Calculations with SevenNet at the SevenNet-l3i5+D3(BJ) level were used to find the share of S replaced by Se for which the maximum zone-centre vibration frequency of LiGaS2 (I-42d) lies within 1.0 cm⁻¹ of 403.4 cm⁻¹. I could run the calculations only at the following settings: 25, 50, 75 and 100 %.

A first run at 75 % resulted in 391.2 cm⁻¹. The value was too low. Since one run alone does not indicate the direction, a second run followed at 100 %, giving 354.1 cm⁻¹. That step took the value away from the target. The next run was at 50 %, on the opposite side, and gave 401.1 cm⁻¹.

Going further in the same direction, to 25 %, gave 403.8 cm⁻¹. With this value inside the tolerance, I ended the search, having made four runs. Between the runs, the value of 403.4 cm⁻¹ would be met exactly at roughly 28.7 %.